We look among 14 crystals that contain arsenic for one whose maximum zone-centre phonon frequency without LO shift is 366.7 cm⁻¹, to within 30.0 cm⁻¹. Each candidate is calculated separately with MACE-MPA-0 in MACE 0.3.16.

Earlier calculations give the mean nearest-neighbour distance for each candidate, as follows.

<table>
<tr><th>candidate</th><th>structure</th><th>mean nearest-neighbour distance (Å)</th></tr>
<tr><td>GaIn4As5</td><td>R3m</td><td>2.625</td></tr>
<tr><td>As2SeO2</td><td>I4/mmm</td><td>2.306</td></tr>
<tr><td>Sn2As2O7</td><td>P2_1/c</td><td>1.791</td></tr>
<tr><td>CaCoNiAs2</td><td>I-4m2</td><td>2.503</td></tr>
<tr><td>LiAsO3</td><td>R-3c</td><td>1.774</td></tr>
<tr><td>La2CuAgAs4</td><td>P-4m2</td><td>2.818</td></tr>
<tr><td>In6Sb3As2P</td><td>Cm</td><td>2.778</td></tr>
<tr><td>LaAl2AsO6</td><td>R32</td><td>1.987</td></tr>
<tr><td>ZrZn4As2P2</td><td>P4/mmm</td><td>2.492</td></tr>
<tr><td>CuAgAsS3</td><td>Cc</td><td>2.319</td></tr>
<tr><td>AlIn4As5</td><td>R3m</td><td>2.613</td></tr>
<tr><td>Ga2In4As3P3</td><td>Cm</td><td>2.527</td></tr>
<tr><td>LaLuBiAs</td><td>R3m</td><td>3.017</td></tr>
<tr><td>TiVAs</td><td>P4/nmm</td><td>2.585</td></tr>
</table>

The choice is guided by earlier results for crystals that contain arsenic, in which a larger mean nearest-neighbour distance mostly meant a lower maximum zone-centre phonon frequency without LO shift.

The first run, for As2SeO2, gives 471.9 cm⁻¹.

Since that is too high, we pick a crystal with a larger mean nearest-neighbour distance, namely ZrZn4As2P2 at 2.492 Å. It gives 347.3 cm⁻¹.

This is the crystal that was sought, with a value matching 366.7 cm⁻¹.